The biaxial strain in the (100) plane at which the Fermi velocity of CoNiCuPt (Pmmm) reaches 2.61 ×10⁵ m/s, within 0.01 ×10⁵ m/s, was sought by calculations at the LDA level with VASP. Only the settings -1.5, -0.75, 0, +0.75 and +1.5 % can be used for the runs.

The starting point was 0 %, for which 2.51 ×10⁵ m/s was found.

The first value lies below the target. To establish which way to proceed, a second run was carried out at -0.75 %. The result was 2.57 ×10⁵ m/s.

According to a straight line through the last two runs, the target lies at about -1.25 %. The closest setting available, -1.5 %, gave 2.61 ×10⁵ m/s.

This lies within the tolerance, and the search is ended.